To find the pressure at which ZnSe (zinc blende) attains a mean nearest-neighbour distance of 2.4253 Å, within 0.0010 Å, we performed a series of PBEsol calculations with Quantum ESPRESSO 7.5. Since runs are possible only at 0, 0.5, 1 and 2 GPa, the answer is restricted to these values.

At 2 GPa, the initial run gives 2.4150 Å. It is known that pressure usually brings the atoms closer together. As the current result was too low, this pointed to 0.5 GPa as the next setting, and the run there gave 2.4319 Å. The straight line defined by the last two results crosses the target at approximately 1.09 GPa, so the next run was made at 1 GPa, the nearest available setting. It yields 2.4259 Å. This value lies within the tolerance, so the search was complete after three runs.